**Finding the biaxial strain in the (001) plane that gives AgI (P4/nmm) the wanted volume per atom**

Calculations with GPAW at the PBE+D3(BJ) level are employed to determine the biaxial strain in the (001) plane at which the volume per atom of AgI (P4/nmm) equals 30.074 Å³ within 0.050 Å³. Calculations are available only at -1.5, 0, +1.5 and +3 %, so the answer has to be drawn from these settings.

The opening run is made at 0 % and returns 30.159 Å³.

The result so far was too high, and since stretching a crystal usually gives it more volume, the next run used -1.5 %, which gave 29.929 Å³.

The target of 30.074 Å³ falls between the results for -1.5 % and 0 %, two neighbouring settings, and since neither is within the tolerance, the search concluded without a match. The closest result is that of 0 %, at 30.159 Å³, while a straight line between the two points meets the target at about -0.6 %.